## Cs2CdSeSO6 (R3m): matching a target mean nearest-neighbour distance by adjusting the pressure

This search asks which pressure gives Cs2CdSeSO6 (R3m) a mean nearest-neighbour distance of 1.943 Å, within 0.002 Å. The calculations are done with LAK in VASP. Runs can be done at 0, 1.5, 3 and 4.5 GPa, but not at any setting in between or beyond.

The first run, at 3 GPa, gives 1.953 Å.

The value we have is too high, and we know that pressure usually brings the atoms closer together. That points us to 4.5 GPa. This run gives 1.944 Å.

That is close enough to the target of 1.943 Å, so the search ends after two runs.